Looking through crystals that contain tantalum for a target mean nearest-neighbour distance

To find, among 10 crystals that contain tantalum, the one with a mean nearest-neighbour distance of 2.441 Å, within 0.020 Å, I calculated the candidates one by one using r2SCAN in VASP 6.6.1. Below is a table of the candidates with their mean atomic mass, known in advance.

| candidate | structure | mean atomic mass (u) |
|---|---|---|
| Ta2S5 | P2/m | 75 |
| Ta2CrMoP4 | P3m1 | 79 |
| TiTaMo4 | P2/m | 102 |
| TaP4 | P4/mmm | 61 |
| TaPd | P4/mmm | 144 |
| Hf2TaNbN4 | P3m1 | 86 |
| Ta9Co2S6 | P-62m | 114 |
| TaGe | zinc blende | 127 |
| NaTaAs2 | R-3m | 88 |
| Ta2WC3 | P-3m1 | 97 |

The choice was guided by earlier results for crystals that contain tantalum, where those with a higher mean atomic mass mostly also have a larger mean nearest-neighbour distance. The search began with TiTaMo4, at 2.707 Å. This was too high, which called for a lower mean atomic mass. I chose Ta2S5 at 75 u, and the result was 2.380 Å. From a straight line through the last two results I estimated a mean atomic mass of about 80 u, and Ta2CrMoP4, at 79 u, was the closest one still untried. Its result was 2.438 Å. This is therefore the crystal the search was meant to find, reached after three runs.